Using MEAM in LAMMPS 22 Jul 2025, we look for the biaxial strain in the (0001) plane that gives SiC (P6_3mc) a volume per atom of 10.514 Å³, within 0.020 Å³. We are restricted to the settings -1, 0, +1 and +2 %, since these are the only ones for which calculations can be run.

The search starts at +2 %, where the calculation gives 10.689 Å³. It helps here to recall that stretching a crystal usually gives it more volume. The value obtained so far is too high, so the next run uses +1 %, on the side this indicates, and yields 10.520 Å³. The target of 10.514 Å³ is thus met within the tolerance, and the search ends.